The task is to pick from 13 crystals that contain gallium the one whose bulk modulus is 170.58 GPa, to within 6.00 GPa. Each candidate in turn is calculated with LDA, using the unnamed code. From earlier calculations, the candidates have these formation energies:

```
candidate      structure  formation energy (eV/atom)
GaNiAs      half-Heusler                       -0.32
GaInN2              P3m1                       -0.38
ScGaO3               R-3                       -3.01
AlGa4In3P8           R3m                       -0.33
AlGa3SbAs3          Pmm2                       -0.27
Y2ScGaN4            R-3m                       -1.60
AlGa2N3             P3m1                       -1.08
GaAs            wurtzite                       -0.31
Ga3InSbP3            R3m                       -0.23
AlGaIn2O6          P-6m2                       -2.32
ScAl2GaO6             R3                       -3.20
AlGa2InO6             R3                       -2.39
ScAlGa2O6             Cm                       -2.89
```

Among crystals that contain gallium, those with a higher formation energy mostly have a lower bulk modulus, according to earlier results. The search follows this.

We start with ScAl2GaO6, which gives 229.66 GPa. That is too high. So we take a crystal with a higher formation energy: AlGaIn2O6, at -2.32 eV/atom. It gives 207.26 GPa. A straight line through the last two results puts the target at a formation energy of about -0.88 eV/atom. The closest remaining candidate is AlGa2N3, at -1.08 eV/atom. It gives 205.77 GPa. The result exceeds the target, so a higher formation energy is needed. GaInN2 has -0.38 eV/atom and gives 166.73 GPa. So this crystal is the one. The search took four runs.